### Finding a target minimum optical phonon frequency among crystals of space group Pmm2

PET-OMat-S calculations in UPET are used to find, among 10 crystals of space group Pmm2, one with a minimum optical phonon frequency of 41.9 cm⁻¹. A result within 5.0 cm⁻¹ counts as a match. Candidates are calculated one by one.

Earlier calculations give the bulk modulus of each candidate. They are listed below.

| candidate | bulk modulus (GPa) |
|---|---|
| Al8BiAs7 | 62.28 |
| Si5Ge2PbC4 | 123.26 |
| TiWO5 | 157.22 |
| AlGaPN | 110.70 |
| NbWSiC | 221.75 |
| Al2Ni3Cu3 | 159.13 |
| ZrVN2 | 260.92 |
| Ag2AuIr | 149.23 |
| Cu3BiP | 64.85 |
| CdHgSeS | 46.54 |

Earlier results for crystals of space group Pmm2 show that a higher bulk modulus mostly goes with a higher minimum optical phonon frequency. This guides the choice of candidates.

The first run is for Al2Ni3Cu3. Its minimum optical phonon frequency is 123.0 cm⁻¹.

Too high. Cu3BiP is chosen next for its lower bulk modulus of 64.85 GPa. The result is 54.5 cm⁻¹.

By a straight line through the last two results, the target lies at a bulk modulus of about 47.51 GPa. Among those not yet calculated, CdHgSeS is closest, with 46.54 GPa. Its result is 29.4 cm⁻¹.

Linear estimate from the last two results: bulk modulus of about 55.66 GPa. Nearest remaining candidate: Al8BiAs7, at 62.28 GPa. Result: 43.2 cm⁻¹.

The target is met by Al8BiAs7, whose value is 43.2 cm⁻¹.